This section determines the pressure at which TiSi2GeO8 (P-1) attains a lattice parameter a of 4.3577 Å, within 0.0040 Å, using r2SCAN calculations carried out in VASP. Calculations are available at 0, 4, 8, 12 and 16 GPa and at no other settings.

We begin at 16 GPa, where the calculation yields 4.2770 Å.

With the current result too low, the next step follows from the fact that pressure usually shortens the lattice parameters. That step is 12 GPa, and its value is 4.2931 Å.

The linear estimate from the last two runs is about -4.0 GPa, and the nearest available setting, 0 GPa, yields 4.3555 Å.

With this result inside the tolerance, the search stops here, having taken three runs.